Here the goal is a volume per atom of 31.11 Å³ for Cd2SeS (P3m1), within 0.20 Å³, and the setting to vary is share of S replaced by Te. All runs use PBEsol in VASP 6.6.1. The available runs are at 0, 25, 50, 75 and 100 %, and computing at any other setting was not possible.

I began at 50 % and got 28.71 Å³. That is too low, and one run doesn't show which way to go, so the second run is at 75 %. It gives 29.91 Å³. Linearly, the last two runs point to about 100 %. I used 100 %, the nearest setting, and got 31.17 Å³. With that, the target is met within tolerance and no further runs are needed.